Which of these 9 crystals that contain aluminium has a bulk modulus of 161.54 GPa, within 4.00 GPa? The bulk modulus is calculated with MACE-MPA-0 in MACE 0.3.16, one candidate at a time. Here is the formation energy for each candidate, taken from earlier calculations.

| candidate | structure | formation energy (eV/atom) |
|---|---|---|
| Hf4AlNi4Sn | P4/m | −0.576 |
| BaTaAlPbO6 | F-43m | −2.755 |
| TiTaAl9Mo | Fmm2 | −0.349 |
| AlInCdO4 | R3m | −2.032 |
| Al2O3 | Pbcn | −3.079 |
| Al4InAs2P3 | Imm2 | −0.495 |
| AlGa2BSb4 | Cm | 0.058 |
| BaTiAl2O6 | R-3 | −3.125 |
| Al3In2Sb4As | Imm2 | −0.172 |

For crystals that contain aluminium, earlier results point to a rule: a higher formation energy usually means a lower bulk modulus. That guides the choice of candidates. First up is Al2O3. Its bulk modulus comes out at 236.42 GPa. The result is above the target, so the next candidate should have a higher formation energy. AlInCdO4, with −2.032 eV/atom, comes out at 143.71 GPa. The result is below the target, so the next candidate should have a lower formation energy. BaTaAlPbO6, with −2.755 eV/atom, comes out at 163.09 GPa. So this is the crystal we were looking for.